Calculations with PBEsol in the unnamed code were used to find the biaxial strain in the (10-10) plane at which the volume per atom of MnFeSeS (R3m) came to 14.136 Å³, to within 0.030 Å³. Runs were available for -2.4, -1.2, 0, +1.2 and +2.4 %, and only for these.

The run at 0 % came first and yielded 14.373 Å³. -1.2 % was run next and gave 14.197 Å³. It lay on the side indicated by physics, since stretching a crystal usually gives it more volume and the value so far had been too high. Moving in the same direction, the next run was at -2.4 %, which gave 14.030 Å³. For the target of 14.136 Å³, the search stopped at the neighbouring settings -2.4 % and -1.2 %, whose results lay on opposite sides of it and outside the tolerance. Of these, -1.2 % came closer, with 14.197 Å³. A straight-line estimate between the two gave about -1.6 %.